Calculations with HSE06@PBE in GPAW are used to find the biaxial strain in the (001) plane at which the band gap of Si2Ge3SnN8 (Pm) is 3.746 eV, within 0.030 eV. The crystal structures used here had previously been relaxed with r2SCAN. The set of settings at which runs are possible is limited to 0, +1.2, +2.4 and +3.6 %.

The initial run is made at +2.4 % and yields 3.428 eV. The first result lies below the target, but the direction in which to proceed cannot be inferred from one run. At +1.2 %, the value is 3.607 eV. The straight line through the two most recent results meets the target at roughly +0.3 %. At 0 %, the nearest setting that can be used, the calculation gives 3.736 eV. The result is within the tolerance, so the search is complete after three runs.